### Which of the crystals of space group P4/mmm has the wanted formation energy

Goal: find among 8 crystals of space group P4/mmm one with a formation energy of -0.5897 eV/atom within 0.0800 eV/atom. Candidates are calculated one after another using r2SCAN in VASP 6.6.1. The mean nearest-neighbour distance of each candidate is known from earlier calculations. The table below lists them.

```json
[
  {"candidate": "ZnPtTeSe", "mean nearest-neighbour distance (Å)": 2.73},
  {"candidate": "YSc5N6", "mean nearest-neighbour distance (Å)": 2.23},
  {"candidate": "Al2PtRh", "mean nearest-neighbour distance (Å)": 2.61},
  {"candidate": "RbHf2GaO6", "mean nearest-neighbour distance (Å)": 2.06},
  {"candidate": "SnPb", "mean nearest-neighbour distance (Å)": 3.11},
  {"candidate": "In2AsP", "mean nearest-neighbour distance (Å)": 2.79},
  {"candidate": "Al4CoPtRu2", "mean nearest-neighbour distance (Å)": 2.54},
  {"candidate": "LuPb2SbO6", "mean nearest-neighbour distance (Å)": 2.17}
]
```

Guide for this search: among crystals of space group P4/mmm, those with a larger mean nearest-neighbour distance mostly have a higher formation energy. This comes from earlier results.

The first candidate is In2AsP. Its formation energy comes out as -0.1100 eV/atom. Too high. So the next pick has a smaller mean nearest-neighbour distance. Al2PtRh, with 2.61 Å, gives -1.0774 eV/atom. By a straight line through the last two points, the target lies at a mean nearest-neighbour distance of about 2.70 Å. The next pick is ZnPtTeSe (2.73 Å), which gives -0.2839 eV/atom. Search closed with no hit. Lower bound on mean nearest-neighbour distance: 2.61 Å. Upper bound: 2.73 Å. Both come from the results so far and the rule behind the search. The untried candidates all lie outside these bounds. Nearest result: ZnPtTeSe, -0.2839 eV/atom.